We set out to find which biaxial strain in the (110) plane gives ScHfFe4 (F-43m) a strain normal to the plane of 1.23 %, within 0.20 %, by calculating with PBEsol in VASP. Any answer has to come from a short list, since runs are available at -3, -1.5, +1.5 and +3 % and nowhere in between.

A first calculation at +3 % comes out at -2.35 %. So far the value is too low. Since a crystal that is stretched in a plane usually gets thinner across it, the next setting to try is +1.5 %, which gives -1.20 %. A linear estimate from the last two runs points to roughly -1.7 %, so the next run is at -1.5 %, the nearest available, giving 1.26 %. That lies within the tolerance, and no further runs are needed.